## Searching among crystals of space group Pmmm for a target Debye temperature

Out of 11 crystals of space group Pmmm, I looked for one with a Debye temperature of 359.19 K, within 10.00 K. Each candidate was calculated in turn using PET-OMat-S in UPET 0.3.1. For each candidate, the known mean atomic mass is shown in the table below.

| candidate | mean atomic mass (u) |
|---|---|
| ZrNbNi2Si4 | 51.73 |
| MgSnS2 | 51.78 |
| CuAuPd4Sn2 | 115.45 |
| InCuAu2 | 143.08 |
| TiAlCoNi | 48.12 |
| Ta2SiGe | 115.65 |
| NiRhRu2 | 90.94 |
| FeNiPdRh | 80.97 |
| YSc2GaN4 | 38.07 |
| MnFe2Ni5Pt4 | 103.37 |
| AlFeNiIr | 83.44 |

Among crystals of space group Pmmm, previous results show that the Debye temperature is mostly lower where the mean atomic mass is higher, so the choice was guided by the mean atomic mass.

The calculation for AlFeNiIr, the first candidate, gives 379.66 K. The value is above the target, so the next candidate has a higher mean atomic mass. This is NiRhRu2 (90.94 u), which gives 486.67 K. The result for NiRhRu2 moved away from the target, against the rule of thumb, so the mean atomic mass is clearly not all that matters. The search continues below. Since the result is too high, I moved to Ta2SiGe, whose mean atomic mass is higher at 115.65 u, and this gives 327.22 K. Based on a straight line through the last two results, the mean atomic mass needed is about 110.70 u. The closest remaining candidate is CuAuPd4Sn2 (115.45 u), giving 232.69 K. The rule of thumb does not work for CuAuPd4Sn2, whose result moved away from the target. The mean atomic mass is evidently not the whole story, and the search goes on. Since the result is too low, I moved to MnFe2Ni5Pt4, whose mean atomic mass is lower at 103.37 u, and this gives 363.96 K. This is within the tolerance, so this crystal is the one that was being looked for.